The task is to find the biaxial strain in the (100) plane that gives ZrTi2Pb3O9 (Pmm2) a density of 8.349 g/cm³, to within 0.020 g/cm³. The runs use LDA in VASP. Calculations are available only at the following settings: -1.5, 0, +1.5 and +3 %.

The search begins at 0 %, with a result of 8.184 g/cm³. So far the result is too low. It is known that stretching a crystal usually lowers its density. The search therefore continues with -1.5 % and obtains 8.338 g/cm³. The result is close enough to the target of 8.349 g/cm³, and the search stops here.